CuBSe2 (I-42d): finding the thickness of a film with (110) faces that gives a chosen mean nearest-neighbour distance

This section determines the thickness of a film with (110) faces at which CuBSe2 (I-42d) attains a mean nearest-neighbour distance of 2.05 Å, with a tolerance of 0.01 Å. All runs use r2SCAN+D3(BJ)-ATM in the unnamed code. Only the settings 3.7, 5.6, 7.4 and 9.3 Å can be computed.

The search starts at 7.4 Å, where the value is 2.10 Å.

The result lies above the target. A single run cannot reveal the trend, so the next run is at 3.7 Å. The value there is 2.05 Å.

This value is close enough to the target of 2.05 Å. No further run is needed.